Screening crystals that contain indium by band gap

Among 8 crystals that contain indium, we look for a band gap of 1.0 eV within 0.1 eV, computing each candidate with rev-vdW-DF2 in CP2K 2026.2. The structures come from a prior relaxation with r2SCAN. The mean atomic mass is already known for every candidate. The table lists it:

```
candidate   structure  mean atomic mass (u)
InAg6Sn         Fm-3m                   110
Ga2In2AsP3       Pmm2                    67
In2SiF6         Fm-3m                    41
GaInS3           C2/m                    56
ScInN2           Pmmn                    47
AlGaInP3           Cm                    51
Ga2In3As5          C2                    86
InBP2           P-3m1                    47
```

Among crystals that contain indium, a higher mean atomic mass has mostly gone together with a smaller band gap in earlier results, and the search makes use of this.

1. For ScInN2, the first candidate, we obtain a band gap of 1.7 eV.
2. Since the result is too high, we go to a higher mean atomic mass: Ga2In2AsP3, at 67 u, gives 0.4 eV.
3. A straight line through the last two results puts the target at a mean atomic mass of about 58 u. Among the remaining candidates GaInS3 comes nearest (56 u), and it gives 0.5 eV.
4. This is too low, so we take a crystal with a lower mean atomic mass next: AlGaInP3, whose mean atomic mass is 51 u. It gives 1.6 eV.

The search ends here without a match. The results so far and the search rule place the wanted mean atomic mass between 51 u and 56 u, but none of the untried candidates falls in that range. The closest value comes from GaInS3, at 0.5 eV.